Which of 12 crystals of four elements has a minimum direct gap of 1.901 eV, within 0.200 eV? We calculate the minimum direct gap one candidate at a time with TASK in VASP. All calculations start from structures relaxed earlier with r2SCAN.

We already have the mean atomic mass for all candidates, as listed below.

| candidate | structure | mean atomic mass (u) |
|---|---|---|
| CuSeCN | P6_3mc | 42 |
| AlGaSbAs | P3m1 | 73 |
| AlGa4In3As8 | Pm | 78 |
| V2GaInO8 | P-1 | 35 |
| ZnCdTeSe | Pmm2 | 96 |
| La2AlGaO6 | R-3 | 47 |
| Mg3Zn3Se2S4 | P3m1 | 46 |
| YScC3N6 | Cm | 23 |
| CuCNO | Cm | 26 |
| MgZrTiO5 | Cmc2_1 | 30 |
| BaGaBO4 | Pnma | 40 |
| GaIn2SbAs2 | I-4m2 | 95 |

For crystals of four elements, earlier results suggest a simple guide: a higher mean atomic mass usually comes with a smaller minimum direct gap.

For La2AlGaO6, the first candidate, we obtain 5.666 eV. With the result above the target, the next choice is ZnCdTeSe, which has a higher mean atomic mass of 96 u. Its result is 1.844 eV. This is close enough, so the search ends with this crystal after two runs.